## Search for the share of Zn replaced by Mg that yields a specified lattice parameter b in ZnAlSbTe (R3m)

The share of Zn replaced by Mg at which the lattice parameter b of ZnAlSbTe (R3m) reaches 4.3947 Å, within 0.0040 Å, is determined from calculations with PET-OMat-S+D3(BJ) in UPET 0.3.1. Only the settings 0, 33.3, 66.7 and 100 % could be sampled in the runs.

The search is started at 0 %, which yields 4.3299 Å. A value that was too low was obtained at the extreme setting used first, so that only one side of the range was left to be searched. The calculation with 66.7 % gave 4.3921 Å. This result meets the target within the tolerance. The search was accordingly concluded, two runs having been made in all.